Task: find the biaxial strain in the (10-10) plane at which NiAs (NiAs type) has a mean nearest-neighbour distance of 2.4352 Å, give or take 0.0004 Å. Each run uses PET-OMat-S in UPET 0.3.1. Calculations can be run at -1, 0, +1 and +2 %, and at no other setting.

At +1 %, the starting point, the value is 2.4430 Å. The result so far is too high. Physics gives a guide here: stretching a crystal usually moves its atoms apart. Following it, we choose 0 % and obtain 2.4429 Å. That step went the right way but not far enough. We go further, to −1 %. This gives 2.4354 Å. The target is met, so the search finishes.